The task is to find, among 14 crystals that contain palladium, a crystal whose Fermi velocity is 3.388 ×10⁵ m/s to within 0.200 ×10⁵ m/s. Candidates are computed one by one with PBEsol in VASP.

For reference, the table below lists the volume per atom of every candidate, taken from earlier calculations.

| candidate | volume per atom (Å³) |
|---|---|
| Zr2Pd (I4/mmm) | 19.4 |
| PdSe (zinc blende) | 22.0 |
| Fe3Pd (Cmmm) | 12.4 |
| VPd (P4/mmm) | 13.6 |
| AgPd2Sn (P4/mmm) | 16.4 |
| FeCo2Pd (I4/mmm) | 11.8 |
| Fe2Pd (I4/mmm) | 12.6 |
| NiPd (P-3m1) | 12.7 |
| Ti2Pd (I4/mmm) | 15.5 |
| CoPd2Pt (P2/m) | 13.8 |
| PdRu (P4/mmm) | 13.9 |
| PdPtSiGe (P4mm) | 14.9 |
| Hf2Pd (I4/mmm) | 18.7 |
| Pd2Pt (P-3m1) | 14.7 |

We choose with a rule drawn from earlier results for crystals that contain palladium: a larger volume per atom mostly means a higher Fermi velocity.

1. We calculate Ti2Pd first and obtain 4.240 ×10⁵ m/s.
2. The result lies above the target. We therefore move to PdRu, with a smaller volume per atom of 13.9 Å³, and obtain 4.104 ×10⁵ m/s.
3. To bring the value down, we pick Fe2Pd, whose volume per atom of 12.6 Å³ is smaller. This yields 3.476 ×10⁵ m/s.

This result is within the tolerance of the target value, so the search stops, having needed three runs.